Searching crystals of space group C2/m for a given band gap

Search among 11 crystals of space group C2/m for a band gap of 2.725 eV, within 0.100 eV. Each band gap is calculated separately, with r2SCAN in VASP 6.6.1. The geometries come from an earlier relaxation with PBE. Known beforehand: the mean atomic mass of every candidate.

```
candidate,mean atomic mass (u)
La4Y2O9,58
Ni3Bi2S2,94
TiZn2SnO6,39
Pb2BiSbS6,94
Li2Al3CuO6,21
ZrSi3O8,25
Ga2Pt3Sb2,138
Li2VCrO4,23
InAg3,110
Li2Al3AgO6,25
YSc5N6,33
```

Earlier results for crystals of space group C2/m show a trend. Those with a higher mean atomic mass mostly have a smaller band gap. This guides the choice.

For Pb2BiSbS6, the first candidate, the calculation gives 0.000 eV. Since the result is too low, the next candidate has a lower mean atomic mass. This is ZrSi3O8, with 25 u. Its result: 3.582 eV. The last two results define a straight line. It meets the target near a mean atomic mass of 42 u. Closest left: TiZn2SnO6, at 39 u, giving 2.632 eV. That is close enough to 2.725 eV. This crystal is the answer.